### Sheets that contain nitrogen screened by minimum direct gap

The aim was to find which of 11 sheets that contain nitrogen had a minimum direct gap of 0.348 eV, within 0.070 eV. The minimum direct gap was calculated for one candidate at a time with PBE+D3(BJ) in VASP.

The table below lists the mean nearest-neighbour distance of the candidates, taken from earlier calculations.

```
candidate	form	mean nearest-neighbour distance (Å)
ZrHf2TiBr4N4	single layer	2.273
LaNbN2Cl2	single layer	2.322
ZrNCl	3 layers	2.336
ZrTiI2N2	2 layers	2.338
TiBrN	single layer	2.201
Zr2BrN2Cl	single layer	2.364
Hf2BrN2Cl	3 layers	2.343
BNO2	single layer	1.441
HfIN	single layer	2.443
HfTi3N4Cl4	single layer	2.160
Hf2IBrN2	single layer	2.416
```

Among sheets that contain nitrogen, a larger mean nearest-neighbour distance mostly went with a larger minimum direct gap in earlier results, and the search made use of this.

ZrHf2TiBr4N4 was taken as the first candidate. Its minimum direct gap was 1.415 eV.

Being too high, this pointed to a crystal with a smaller mean nearest-neighbour distance. The choice was HfTi3N4Cl4, with 2.160 Å, and it gave 0.821 eV.

To bring the value down, a smaller mean nearest-neighbour distance was needed. BNO2, with a mean nearest-neighbour distance of 1.441 Å, came next and gave 0.350 eV.

The value was within the tolerance, so this crystal was taken as the result of the search.